Among 9 crystals that contain tellurium, we seek one with a density of 6.650 g/cm³ within 0.100 g/cm³. The calculations use PBE as implemented in VASP, one candidate at a time. For guidance, the known mean atomic mass of each candidate appears below.

```
candidate,structure,mean atomic mass (u)
Mg2Zn2TeS3,Pmm2,50.4
GeBiSbTe4,P2,130.5
Zn4TeSe3,Cm,78.3
Be2HgTe2S,P3m1,84.3
TeS2,P4_32_12,63.9
LaTeBr,Pnma,115.5
BaTiTe2H2,Pmm2,73.7
NiCuTe2,P-3m1,94.4
Hg6TeSe3S2,Cm,136.0
```

The choice of candidates follows a trend in earlier results for crystals that contain tellurium. There, a higher mean atomic mass mostly comes with a higher density. The first candidate is Mg2Zn2TeS3. Its density comes out as 3.500 g/cm³. The result undershoots. A higher mean atomic mass should help, so we take LaTeBr (115.5 u). It returns 6.232 g/cm³. We draw a straight line through the last two results. It places the target near a mean atomic mass of 125.5 u. The nearest remaining candidate, GeBiSbTe4 at 130.5 u, gives 6.354 g/cm³. This falls short of the target. The next candidate has a higher mean atomic mass. We choose Hg6TeSe3S2, with 136.0 u, which yields 7.281 g/cm³. The search ends without a match. The results so far and the search rule place the wanted crystal at a mean atomic mass between 130.5 u and 136.0 u. No untried candidate has a mean atomic mass in that range. The closest result was that of GeBiSbTe4, at 6.354 g/cm³.